The question here is at which pressure the density of Si2GeN4 (R3m) reaches 5.110 g/cm³, within 0.010 g/cm³. I answered it with PBEsol calculations in VASP. I could run the calculations only at the following settings: 0, 4, 8 and 16 GPa.

A first run at 4 GPa resulted in 5.038 g/cm³. It is known that pressure raises the density. Because the current value was too low, this pointed to 8 GPa as the next setting, and the run there gave 5.104 g/cm³. This is within the tolerance, so the search ended there after two runs.